Tuning the transverse speed of sound of InCuO2 (R-3m) by share of In replaced by Sc

To determine the share of In replaced by Sc that gives InCuO2 (R-3m) a transverse speed of sound of 3.18 km/s (within 0.04 km/s), I performed calculations with optPBE-vdW in VASP 6.6.1. Calculations are available only at the following settings: 0, 33.3, 66.7 and 100 %.

I started the search at 0 %, where the value comes out as 2.42 km/s. I began at one end of the range of settings, and the result there was too low. All remaining candidates lie on the opposite side, so the second run uses 66.7 %. It gives 2.82 km/s. Since the last change brought the value closer but not close enough, I went further, to 100 %, where the result is 3.20 km/s. The result falls within the tolerance, and three runs were enough to reach it. Interpolation between the calculated points places exactly 3.18 km/s at approximately 98.2 %.